Finding a crystal with a given maximum zone-centre phonon frequency without LO shift among crystals of space group C2/m

Which of 11 crystals of space group C2/m has a maximum zone-centre phonon frequency without LO shift of 753.8 cm⁻¹, within 20.0 cm⁻¹? We calculate the maximum zone-centre phonon frequency without LO shift with PET-MAD-S 1.6 in UPET, one candidate at a time.

From earlier calculations we already know the bulk modulus of every candidate. Here they are:

```
candidate   bulk modulus (GPa)
Ta2Br                      135
CuAu3Sn4                    80
Hf4CdPd                    111
Tl2BiSbTe4                  28
Ti2NbN3                    259
Pb6Te2SeS3                  48
Ga4Ru3                     119
Nb3Mo5                     155
W6C5                       362
Ti2W3                      191
Sr4NbAlO8                  129
```

Earlier results tell us something useful here: among crystals of space group C2/m, the maximum zone-centre phonon frequency without LO shift is mostly higher when the bulk modulus is higher. The choice of candidates follows this trend.

Starting with Pb6Te2SeS3, we get a maximum zone-centre phonon frequency without LO shift of 183.3 cm⁻¹.

The result is below the target. We therefore pick a crystal with a higher bulk modulus, Ti2NbN3 (259 GPa), and get 603.3 cm⁻¹.

Drawing a straight line through the last two points, we expect the target at a bulk modulus of about 335 GPa. We pick W6C5, whose bulk modulus of 362 GPa is nearest, and get 735.0 cm⁻¹.

W6C5 meets the target with 735.0 cm⁻¹, after three runs.